We have 10 crystals that contain carbon. We want one with a formation energy of -1.4630 eV/atom, give or take 0.0700 eV/atom. Each candidate is calculated separately with PET-OMAD-S in UPET. For each candidate, the volume per atom has been calculated before. These values are collected below.

| candidate | volume per atom (Å³) |
|---|---|
| Ti4C3N (R-3m) | 9.7 |
| TiSiC2 (P-4m2) | 11.6 |
| SnC (wurtzite) | 15.9 |
| ZrTiCN (R3m) | 10.9 |
| TiTa2C3 (Immm) | 10.6 |
| Si3SnC4 (P-43m) | 11.6 |
| Ta2WCN2 (Pm) | 11.2 |
| Nb3CN (R3m) | 12.5 |
| ZrHf2BC2 (P3m1) | 12.9 |
| NbSnC2 (P-3m1) | 14.4 |

For crystals that contain carbon, a larger volume per atom mostly goes with a higher formation energy. Earlier results show this. It helps us pick the next candidate.

Let us begin with Nb3CN. Its formation energy is -0.8318 eV/atom.

This result is too high. So we pick a crystal with a smaller volume per atom. We choose ZrTiCN, whose volume per atom is 10.9 Å³. It gives -1.4526 eV/atom.

This crystal fits. The search is over.